We search 11 crystals that contain tellurium for a minimum direct gap of 1.2 eV, within 0.1 eV, calculating one candidate at a time with PBE in GPAW 26.7.0. All structures here are relaxed beforehand with PBEsol.

The table lists the mean atomic mass of each candidate, which we already know.

```
candidate             mean atomic mass (u)
Li2Te (antifluorite)                  47.2
Sc4Te3Se3 (C2)                        80.0
Bi2Sb2Te3S3 (Cm)                     114.0
K5AgTe3 (P-62m)                       76.2
Cd6TeSe2S3 (Cm)                       88.0
Zn2TeS (P-4m2)                        72.6
CeTeO (half-Heusler)                  94.6
Cd2TeSe (P3m1)                       107.8
Pb3TeSe2 (P2_1/m)                    151.2
MgZn2Te3 (P-4m2)                      89.6
TeO2 (P4_12_12)                       53.2
```

Earlier results for crystals that contain tellurium show that those with a higher mean atomic mass mostly have a smaller minimum direct gap. We use this to guide the choice.

The first candidate is Cd2TeSe. It gives 0.3 eV.

Too low. A lower mean atomic mass should help, so we try Sc4Te3Se3 (80.0 u) and get 0.8 eV.

The last two results, on a straight line, place the target at a mean atomic mass near 57.8 u. TeO2 lies closest with 53.2 u and gives 2.9 eV.

A linear estimate from the last two results points to a mean atomic mass of about 74.9 u. We take K5AgTe3, at 76.2 u the closest remaining candidate, and obtain 1.2 eV.

This crystal meets the requirement, and we end the search.